The search determines the pressure at which the mean nearest-neighbour distance of ZrHf4N5 (R-3m) reaches 2.2406 Å to within 0.0010 Å, using PBEsol calculations in VASP. The runs are restricted to 0, 3, 6 and 9 GPa.

At 3 GPa the result is 2.2333 Å. The result is too low, and because pressure usually brings the atoms closer together, the correction points toward 0 GPa. The run there gives 2.2405 Å. The result matches the target of 2.2406 Å within the tolerance, so the search ends after two runs.